We search for the biaxial strain in the (010) plane that brings the strain normal to the plane of In2Ir (Fddd) to -2.455 % ± 0.200 %. All runs use SevenNet-0 in SevenNet 0.13.0. Calculations can be done at -1.6, -0.8, +0.8 and +1.6 % only.

We start at -1.6 %. The result is 2.544 %. The current result is too high. It is known that a crystal that is stretched in a plane usually gets thinner across it. This points to -0.8 %, which gives 1.250 %.

A linear estimate from the last two runs puts the target near +1.49 %. We run at +1.6 %, the closest setting, and get -2.426 %. That is close enough to -2.455 %. No further runs are needed.